### NiPt3Si3Ge (Pm): finding the strain along [100] under uniaxial stress that gives the wanted density

I want to know at which strain along [100] under uniaxial stress the density of NiPt3Si3Ge (Pm) reaches 11.47 g/cm³, within 0.01 g/cm³. I answer this with PBEsol calculations in the unnamed code. The available runs cover -2, -1, 0, +1 and +2 % and nothing in between.

My first calculation is at 0 %. It gives 11.50 g/cm³. With the value too high, I used what is known from physics: stretching a crystal usually lowers its density. That pointed me to +1 %, and the run gave 11.47 g/cm³. That is within the tolerance, so I ended the search here after two runs.